WMoS4 (single layer): setting the electron affinity by strain along a shortest lattice vector under uniaxial stress

Sought here is the strain along a shortest lattice vector under uniaxial stress that gives WMoS4 (single layer) an electron affinity of 3.96 eV within 0.01 eV. The values come from HSE06 in VASP. All crystal structures had been relaxed with PBE before these calculations. At settings other than -1.5, -0.75, 0, +0.75 and +1.5 %, no runs can be done.

A first calculation at 0 % returns 4.01 eV. That is too high, and one run does not show which way to go, so a second run follows at +0.75 %. It gives 4.07 eV.

Drawing a straight line through the last two points puts the target near -0.62 %, so -0.75 % comes next and gives 3.96 eV. The target of 3.96 eV is met within the tolerance, and the search is complete after three runs.